The task is to find, among 11 crystals that contain silicon, one with a Young's modulus of 111 GPa, give or take 7 GPa. Each candidate is calculated in turn with optB88-vdW in SIESTA 5.4.2. The following table shows the volume per atom of each candidate. These values come from earlier calculations.

```
candidate     structure  volume per atom (Å³)
Mg2Si      antifluorite                21.724
SiO2           P4_2/mnm                 8.111
SiSe2              Ibam                28.583
NbSiC2           P6_3mc                12.638
CoSi2          fluorite                13.098
PtSi             P4/nmm                15.232
NiSi               Pmmn                11.970
ZnSiN2             R-3m                 8.906
Mg4SiPbO8         F-43m                11.200
Si2CO6               C2                10.150
Mg4SiSnO8         F-43m                10.807
```

Past calculations on crystals that contain silicon point to a trend. A larger volume per atom mostly comes with a lower Young's modulus. This guides the choice of candidates. The first calculation is for SiSe2. It yields 19 GPa. The result falls short. We turn to a crystal with a smaller volume per atom: Mg2Si, at 21.724 Å³. Its result is 113 GPa. That makes this crystal the answer. It took two runs to find it.